# How the pressure must be set to reach the wanted mean nearest-neighbour distance in K4CdAs2 (R-3m)

Task: determine the pressure for which the mean nearest-neighbour distance of K4CdAs2 (R-3m) equals 2.9132 Å to within 0.0090 Å, using PET-MAD-S 1.6 calculations in UPET 0.3.1. Only 0, 2, 4 and 6 GPa may be used as settings for the runs.

We start at 4 GPa and obtain 2.8654 Å. The value so far is too low. Since pressure usually brings the atoms closer together, the next setting to try is 2 GPa, which gives 2.9191 Å. That lies within the tolerance, and the search is complete after two runs.